Finding the pressure that gives Hf3C2 (P6_3/mmc) a chosen volume per atom

Problem: find the pressure for which the calculated volume per atom of Hf3C2 (P6_3/mmc) lies within 0.03 Å³ of 14.36 Å³. Method: PBEsol, in CP2K. Only the following settings are available for runs: 0, 1.5, 3 and 6 GPa.

The run at 0 GPa comes first and gives 14.88 Å³. Because pressure lowers the volume per atom, a result that is too high points toward 3 GPa. Running at 3 GPa, we obtain 14.60 Å³. A straight line through the last two runs reaches the target at about 5.6 GPa. The nearest available setting is 6 GPa, which gives 14.35 Å³. Since this is within the tolerance, the search is finished after three runs.